We look for the pressure that brings the minimum direct gap of HfSn3O8 (P2) to 2.815 eV, within 0.030 eV, using PBEsol calculations in CP2K 2026.2. The geometries come from a prior relaxation with r2SCAN. Runs are possible only at the following settings: 0, 3, 6 and 12 GPa.

A first run at 0 GPa yields 2.301 eV. An extreme setting was tried first, and its value is too low. The search therefore moves to the remaining side, starting with 6 GPa, which yields 2.582 eV. Drawing a straight line through the last two results puts the target near 11.0 GPa. The run at 12 GPa, the nearest setting, gives 2.818 eV. The target 2.815 eV is met within the tolerance, and the search ends.